For Co2Ir (CdI2 type), the strain along [0001] under uniaxial stress is sought at which the uniaxial stress amounts to 4.557 GPa, with a tolerance of 1.000 GPa. Calculations with PBEsol in VASP serve to find it. The settings open to calculation are restricted to -2.4, -1.2, +1.2 and +2.4 %.

The first run, at +2.4 %, gives 9.353 GPa. The value obtained so far is too high. Since more stretching needs more tensile stress, the next run is made at -1.2 %, which gives -5.291 GPa.

A linear estimate from the last two runs places the target at about +1.2 %. The run is therefore made at +1.2 %, the nearest available setting, and yields 4.860 GPa. The tolerance is thereby met, and no further runs are needed.